Calculations with LAMMPS 22 Jul 2025 at the MEAM level were used to find the pressure for which the maximum zone-centre phonon frequency without LO shift of AlCo (CsCl type) lies within 0.6 cm⁻¹ of 306.8 cm⁻¹. I could run the calculations only at the following settings: 0, 1.5, 3 and 6 GPa.

At 6 GPa, the first calculation yielded 312.5 cm⁻¹. At the extreme setting used first, the result came out too high. This left settings on one side only, and the following run, at 1.5 GPa, gave 304.3 cm⁻¹. A straight line through the last two runs reaches the target at about 2.9 GPa. The nearest available setting is 3 GPa, and it gave 307.1 cm⁻¹. Since this value lies within the tolerance, no further runs were needed, and the search took three runs in total.